### Picking a crystal by volume per atom from among crystals of space group Cm

We have 12 crystals of space group Cm, and we want the one whose volume per atom comes to 17.20 Å³, give or take 0.50 Å³. Each candidate gets its own PBE calculation in CP2K 2026.2.

We don't have to calculate the mean atomic mass. It is already known for all candidates:

```json
[
  {"candidate": "HfTi2Nb3C5N", "mean atomic mass (u)": 52.25},
  {"candidate": "Si3Pb5C2", "mean atomic mass (u)": 114.43},
  {"candidate": "Ta2NbCN2", "mean atomic mass (u)": 82.47},
  {"candidate": "Al5GaN6", "mean atomic mass (u)": 24.06},
  {"candidate": "TaAsP", "mean atomic mass (u)": 95.62},
  {"candidate": "AlB3Bi2As2", "mean atomic mass (u)": 78.40},
  {"candidate": "AlGaIn2P4", "mean atomic mass (u)": 56.28},
  {"candidate": "TiSiN2O", "mean atomic mass (u)": 23.99},
  {"candidate": "TaNb2N3", "mean atomic mass (u)": 68.13},
  {"candidate": "TaNb3As2P2", "mean atomic mass (u)": 83.93},
  {"candidate": "Hf5Nb", "mean atomic mass (u)": 164.23},
  {"candidate": "Y2SiGeO7", "mean atomic mass (u)": 35.50}
]
```

Earlier results give a useful rule for crystals of space group Cm: where the mean atomic mass is higher, the volume per atom is mostly larger as well. We let this guide the choice.

We begin with Ta2NbCN2. The calculation gives 11.75 Å³. This is below the target. The next crystal is Si3Pb5C2, whose mean atomic mass of 114.43 u is higher. It gives 24.41 Å³. The linear estimate from the last two results is a mean atomic mass of about 96.23 u. We take TaAsP (95.62 u), the closest one left, and get 17.19 Å³. This is the crystal we were looking for, so the search ends here.